# Search for the biaxial strain in the (0001) plane that gives MoSeS (P-3m1) a target band gap

At which biaxial strain in the (0001) plane does MoSeS (P-3m1) have a band gap of 0.59 eV? A deviation of up to 0.01 eV is accepted. The search uses PBE+D3(BJ) calculations run in GPAW 26.7.0. Runs are possible only at the following settings: -4.5, -3, -1.5 and 0 %.

Run 1: 0 %. Result: 0.56 eV. Step one took the extreme setting. The value came out too low. This leaves settings on a single side. -1.5 % is chosen next. The result is 0.59 eV. This value is within the tolerance around the target of 0.59 eV. The search is complete after two runs.